The band gap across crystals that contain rubidium and the crystal closest to a target

Which of these 14 crystals that contain rubidium has a band gap of 1.4 eV, within 0.3 eV? We calculate the band gap one candidate at a time with GLLB-SC in GPAW 26.7.0. Before these calculations, the structures had been relaxed with PBEsol. For all candidates the mean atomic mass is known in advance:

```
candidate   structure  mean atomic mass (u)
CsRb3Se6           Cm                 86.31
RbSO2F         P2_1/m                 33.70
RbYO2            R-3m                 51.59
Rb2PdC2         P-3m1                 60.28
Rb2Se3         Cmc2_1                 81.57
Cs2RbKS6           Cm                 58.27
RbInTe2        I4/mcm                113.87
RbCl        CsCl type                 60.46
Rb2PdCl6        Fm-3m                 54.45
RbKS3          Cmc2_1                 44.15
Rb2MoO4          C2/m                 47.27
RbAsF6            R-3                 34.30
Rb2TlBiCl6      Fm-3m                 79.70
Rb2S3          Cmc2_1                 53.42
```

In earlier results for crystals that contain rubidium, the band gap was mostly smaller where the mean atomic mass was higher. This tells us which candidate to try next. For Rb2PdC2, the first candidate, the band gap is 3.4 eV. That is too high, so the next pick has a higher mean atomic mass: Rb2TlBiCl6, at 79.70 u. It gives 3.1 eV. Since that is too high, we choose CsRb3Se6, with a higher mean atomic mass of 86.31 u, and obtain 1.7 eV. The search stops with this crystal, since it is the one we were looking for.